Using SCAN in VASP 6.6.1, we calculate the strain normal to the plane of WMo2 (CdI2 type) at several settings of the biaxial strain in the (0001) plane, looking for the one that gives 0.74 % within 0.10 %. Runs are available at -1, -0.5, +0.5 and +1 % and at no other settings.

We start at -1 % and get 0.96 %. The value so far is too high. We know that a crystal that is stretched in a plane usually gets thinner across it, so the next setting to try is +0.5 %. It gives -0.48 %. With the target between the runs at -1 % and +0.5 %, the natural next step is -0.5 %. There we obtain 0.47 %. This search does not succeed. The neighbouring settings -1 % and -0.5 % give results on either side of the target of 0.74 %, but both are outside the tolerance. The closer result belongs to -1 %, at 0.96 %. Joining the two results with a straight line, we would expect the target at about -0.78 %.